Question: at which strain along [0001] under uniaxial stress does the volume per atom of Mg2SeS (P3m1) reach 23.977 Å³, within 0.010 Å³? Answered by calculations with r2SCAN+D3(BJ) in GPAW. Only the settings -1, 0, +1 and +2 % are available for calculation.

Run 1 (0 %): 24.075 Å³. Result so far: too high. Known relation: stretching a crystal usually gives it more volume. Next setting accordingly: −1 %. Value: 23.984 Å³. That meets the target of 23.977 Å³ within the tolerance, so no further run is needed.